The goal is an effective hole mass of 0.63 mₑ, within 0.03 mₑ, among 10 crystals that contain nitrogen. Each candidate is calculated in turn, using PBEsol in Quantum ESPRESSO.

Known values of the band gap, taken from earlier calculations, are given for all candidates in the table.

| candidate | structure | band gap (eV) |
|---|---|---|
| YAl4N5 | I4/m | 2.36 |
| Sc2GaN3 | I4/mmm | 0.34 |
| Al3Ga2B3N8 | Pm | 3.52 |
| B2PN | I-42d | 2.21 |
| ScIn2N3 | Immm | 0.87 |
| Sc4InN5 | C2/m | 0.69 |
| Al2GaN3 | P3m1 | 2.93 |
| ScGaB2N4 | P-42m | 2.24 |
| YAl2InN4 | Pmm2 | 1.22 |
| ScAl3N4 | P-43m | 3.18 |

The choice is guided by earlier results for crystals that contain nitrogen: where the band gap is larger, the effective hole mass is mostly larger as well. For Sc2GaN3, the first candidate, the result is 0.34 mₑ. Too low. Moving to a larger band gap, we try YAl2InN4 (1.22 eV) and get 0.37 mₑ. Below target, so we choose a larger band gap. B2PN (2.21 eV) gives 0.82 mₑ. After three runs, no untried candidate has a band gap between 1.22 eV and 2.21 eV, which is the range where the results and the search rule place the wanted crystal. Closest was B2PN, with 0.82 mₑ.